Take YNb (Cm). We change its strain along [100] under uniaxial stress until the mean nearest-neighbour distance is 2.8891 Å, within 0.0010 Å. The calculations are PBE, done in Quantum ESPRESSO. There are runs at -3, -2, -1 and 0 %. Those are the only settings we can use.

The first run is at -1 %. It gives 2.8961 Å.

Right now we are too high. From physics, stretching a crystal usually moves its atoms apart. So the next run should use -2 %. That run gives 2.8885 Å.

This meets the target 2.8891 Å within the tolerance. No more runs are needed.

Between the runs, interpolation gives about -1.92 % for a value of exactly 2.8891 Å.